The question here is at which pressure the volume per atom of LiF (rock salt) comes to 7.806 Å³, to within 0.030 Å³. Calculations with PET-MAD-S 1.6 in UPET are used to find it. For this question, results are available only for 0, 1.5, 3, 4.5 and 6 GPa.

At 0 GPa, the first calculation yields 8.032 Å³. The result is too high. Physics helps with the next choice here: pressure lowers the volume per atom. Following this, we move to 3 GPa, which gives 7.722 Å³. If we draw a straight line through the last two results, it meets the target near 2.2 GPa. We therefore run at 1.5 GPa, the closest available setting, and obtain 7.869 Å³. No available setting meets the target of 7.806 Å³. It lies between the results for the neighbouring settings 1.5 GPa and 3 GPa, yet both miss it by more than the tolerance. The best we can offer is 1.5 GPa, which gives 7.869 Å³, and a linear interpolation puts the target at roughly 2.1 GPa.

For reference, here are all of these runs again, in the order in which they were made.

```
pressure (GPa)  volume per atom (Å³)
0                              8.032
3                              7.722
1.5                            7.869
```